**Finding a crystal with the right Debye temperature among crystals of three elements**

Using MACE-MPA-0 in MACE, we calculate the Debye temperature of one candidate at a time, looking among 10 crystals of three elements for one that gives 572.43 K within 30.00 K. Earlier calculations give the volume per atom for every candidate, as shown in the following table.

| candidate | structure | volume per atom (Å³) |
|---|---|---|
| MgSiO3 | R32 | 8.93 |
| Mg5HgO6 | Cmmm | 10.71 |
| ZrTaSi4 | P2 | 15.28 |
| CdCu5O6 | P3m1 | 12.36 |
| TiSiO4 | Pmn2_1 | 9.31 |
| Eu3CdO4 | Pm-3m | 15.79 |
| Al2CS | P3m1 | 15.66 |
| CoNi6Pd | P4/mmm | 11.57 |
| SiPbO3 | cubic perovskite | 10.72 |
| Y2InSn5 | I4/mmm | 26.12 |

A useful pattern from earlier results: among crystals of three elements, a larger volume per atom mostly comes with a lower Debye temperature. We will use this as a guide.

Starting with CoNi6Pd, we get a Debye temperature of 470.65 K. We are below the target, so we go to TiSiO4, whose volume per atom of 9.31 Å³ is smaller. This gives 924.48 K. If the volume per atom and the result were linked by a straight line, the target would sit at about 11.06 Å³. We choose SiPbO3, whose volume per atom of 10.72 Å³ is closest, and get 425.08 K. From a linear estimate through the last two points, the target lay near a volume per atom of 10.30 Å³. The nearest candidate left was Mg5HgO6, with 10.71 Å³. Its result was 563.26 K. This lies within the tolerance, so the search ends with this crystal.